Target: a mean nearest-neighbour distance of 2.496 Å for Al4Ni3Pt (Cmmm), within 0.003 Å. Setting to vary: thickness of a film with (100) faces. Each value is calculated with PET-OMat-S in UPET 0.3.1. The setting is limited to a fixed set. It can take 5.8, 8.7, 11.6 and 14.6 Å, and nothing in between.

Starting at 5.8 Å gives 2.445 Å. As the first run was made at an end of the range and fell short, there is just one direction left to explore. Trying 11.6 Å gives 2.491 Å. The value moved the right way. It is still short of the target. At 14.6 Å, further on, it is 2.498 Å. This meets the target of 2.496 Å. The search took three runs.